I am looking for the biaxial strain in the (001) plane at which the maximum atomic spin moment of Al3CoNi2 (P4/mmm) comes to 0.01 μB (within 0.02 μB), using PBEsol in VASP 6.6.1. For this question I am limited to the settings -1, 0, +1 and +2 %, and I cannot place runs between them.

My first calculation was at 0 %. The result is 0.32 μB.

The value is above the target, and with a single point I cannot tell which way to move. I tried -1 % next and got 0.00 μB. This is within the tolerance, so I stopped the search after two runs.